# Screening crystals that contain magnesium by band gap

The question is which of 13 crystals that contain magnesium has a band gap of 2.655 eV, within 0.100 eV. We calculate the band gap one candidate at a time, with WC in FLEUR. For the structures themselves we relied on a previous relaxation with r2SCAN.

The following table shows the mean atomic mass, which is known for every candidate.

```
candidate            mean atomic mass (u)
MgO (CsCl type)                      20.2
Mg5CdO6 (P4/mmm)                     27.5
MgMn6Ge3Sn3 (P-6m2)                  71.4
K2CaMgF6 (Fm-3m)                     25.7
MgHg2O3 (P-3m1)                      78.9
MgZn3O4 (P-4m2)                      35.6
NaMgSb (P4/nmm)                      56.4
Mg4TeSe3 (Pm-3m)                     57.7
MgBe2P2 (P-3m1)                      20.9
Mg2TaO3 (Immm)                       46.3
Mg3SiO (Pm-3m)                       23.4
MgCuPI (Pmm2)                        61.4
Mg3Zn3Al4N8 (C2)                     27.2
```

Among crystals that contain magnesium, a higher mean atomic mass has mostly gone with a smaller band gap in earlier results. We use this to decide which candidate to try. The search begins with Mg3SiO, whose band gap turns out to be 0.000 eV. The value falls short, so we go to MgO, whose mean atomic mass of 20.2 u is lower. We obtain 2.688 eV. The value for MgO, 2.688 eV, meets the target of 2.655 eV, and we needed two runs in total.